Our task is to find, among 11 films with (0001) faces, a crystal with an ionisation energy of 7.55 eV, within 0.10 eV. Each candidate gets its own LDA calculation in Quantum ESPRESSO. We take the crystal structures as relaxed beforehand with PBEsol, and compute everything here on top of them.

From earlier calculations we already have the band gap of each candidate, and we put them in a table.

```
candidate	crystal structure	film	band gap (eV)
MgTiO3(0001)	–	9 Å, Mg at the surface	3.605
Na3Sb(0001)	P6_3/mmc	4.7 Å	0.538
MgTi2SnO6(0001)	–	9 Å, Sn at the surface	2.835
SiO2(0001)	P3_121	9.1 Å	3.629
Ge(0001)	P6_3/mmc	6.6 Å, H-capped	0.599
Ge3N4(0001)	–	8 Å, N at the surface	0.734
Ga2O3(0001)	R-3c	6.7 Å	3.099
Al2O3(0001)	R-3c	4.3 Å	3.379
Sb(0001)	R-3m	3.7 Å	0.895
YOF(0001)	R-3m	12.5 Å	4.577
Ge15Sb2N18(0001)	–	8 Å, Sb at the surface	0.709
```

We lean on a trend from earlier results. In films with (0001) faces, the ones with a larger band gap mostly show a higher ionisation energy, and that tells us where to look.

1. We start with Sb(0001), and its ionisation energy comes out at 5.31 eV.
2. That is too low, so we pick a crystal with a larger band gap: Ga2O3(0001), at 3.099 eV, which gives 7.51 eV.

This crystal fits 7.55 eV, and the search ends here after two runs.